The strain normal to the plane of NiPtSi (half-Heusler) should come to -4.5 %, within 0.4 %. The question is which biaxial strain in the (110) plane achieves this. Runs with SevenNet-0 in SevenNet are used to find out. Only -3, -1.5, +1.5 and +3 % can be used. Other settings are not available for runs.

The search starts at +1.5 %. The result is -2.3 %. So far the result is too high. Since a crystal that is stretched in a plane usually gets thinner across it, the search moves to +3 %. That run gives -4.7 %. This is within the tolerance. The search ends. Interpolated between the runs, the value would be exactly -4.5 % at about +2.88 %.